For ZrHf3Si4 (Pmm2), the pressure is varied until the calculated lattice parameter a equals 3.822 Å within 0.004 Å. All runs use PBE in VASP 6.6.1. Only the following settings can be evaluated: 0, 3, 6, 9 and 12 GPa.

At 0 GPa, the initial run gives 3.901 Å. With the result too high, the next setting is chosen on the side indicated by physics: pressure usually shortens the lattice parameters. The run at 3 GPa returns 3.876 Å. A linear estimate from the last two runs places the target near 9.5 GPa. The run is therefore made at 9 GPa, the closest available setting, and gives 3.837 Å. Using a linear estimate from the last two runs, the target lies at about 11.3 GPa. The nearest available setting, 12 GPa, gives 3.822 Å. The result is close enough to the target, and the search stops after four runs.